We have 12 crystals of the WC type and want the one whose maximum zone-centre phonon frequency without LO shift is 361.18 cm⁻¹, give or take 10.00 cm⁻¹. Each candidate is calculated separately with PBE in GPAW. The volume per atom of every candidate is available from previous calculations, listed below.

```
candidate	volume per atom (Å³)
InAg	21.22
MgZr	22.22
CoRh	12.91
MoN	10.15
TaAs	17.64
TaP	15.97
TiCu	14.55
AlNi	12.59
TaC	11.62
WN	10.32
TaN	10.93
CoAg	14.61
```

For crystals of the WC type, previous results suggest that the volume per atom and the maximum zone-centre phonon frequency without LO shift tend to move in opposite directions. So a candidate with a larger volume per atom is likely to have a lower maximum zone-centre phonon frequency without LO shift.

Starting with CoAg, the result is 210.30 cm⁻¹. The result is below the target, so I moved to a crystal with a smaller volume per atom, namely MoN (10.15 Å³). That gives 490.89 cm⁻¹. A linear estimate from the last two results suggests a volume per atom of about 12.21 Å³. Among those left, AlNi is closest with 12.59 Å³. Its result is 357.90 cm⁻¹. So this crystal is the one, found after three runs.